This search covers 11 crystals of space group F-43m. The aim is a maximum zone-centre phonon frequency without LO shift of 261 cm⁻¹, with a tolerance of 30 cm⁻¹, and the maximum zone-centre phonon frequency without LO shift is computed with PET-OMat-S in UPET 0.3.1 for one candidate at a time. Below is the mean atomic mass of each candidate, which is available before any of the new calculations.

```
candidate,mean atomic mass (u)
MnInNiPd,84
Ti8Ge7C,56
MnAlPtSn,99
SrCaFePbO6,49
InCuPtPb,145
CdAg2Pb,134
Li2InTl,83
MnNiRhSi,61
LuAlNiRe,112
SrZrVPbO6,53
SrTiCuH6,23
```

Within crystals of space group F-43m, earlier results link a higher mean atomic mass to a lower maximum zone-centre phonon frequency without LO shift in most cases. This relation shapes the choice of candidates. Our first calculation was for CdAg2Pb. Its maximum zone-centre phonon frequency without LO shift is 94 cm⁻¹. Too low. We therefore moved to a lower mean atomic mass and took LuAlNiRe, with 112 u. It yields 254 cm⁻¹. This crystal is the one we were looking for, so the search stops here.